## Search over biaxial strain in the (0001) plane for a target volume per atom of Ni3SnPbS2 (R-3m)

The aim was to find the biaxial strain in the (0001) plane at which the volume per atom of Ni3SnPbS2 (R-3m) reached 18.392 Å³, within 0.030 Å³. Each run was a PBE calculation in CP2K. The calculations could be set up only at the following settings: -1.2, 0, +1.2 and +2.4 %.

The first run, at 0 %, gave 17.977 Å³. The last value was too low. The next setting, +1.2 %, was taken from the side indicated by the fact that stretching a crystal usually gives it more volume, and the run gave 18.169 Å³. From the last two runs, a linear estimate placed the target near +2.6 %. The closest setting that could be used was +2.4 %, where the value was 18.383 Å³. The result matched the target of 18.392 Å³ within the tolerance, and no further runs were made.